Using PBEsol+D3(BJ) in GPAW, we search for the pressure at which H3C4S2NO (P-1) has a minimum direct gap of 1.23 eV, to within 0.01 eV. Structural relaxation had been carried out with HSE06+D3 before the present calculations. Calculations are available only at 0, 0.5, 1 and 1.5 GPa.

We begin at 0 GPa, which gives 1.30 eV. The first run sat at the edge of the available settings and exceeded the target. The search therefore moved inward to 1 GPa, where the result was 1.16 eV. The linear estimate from the last two runs places the target near 0.50 GPa. We run at 0.5 GPa, the closest available setting, and obtain 1.23 eV. The target of 1.23 eV is thus met within the tolerance, and the search stops here.

All runs are collected in the table below, in the order of execution.

```
pressure (GPa),minimum direct gap (eV)
0,1.30
1,1.16
0.5,1.23
```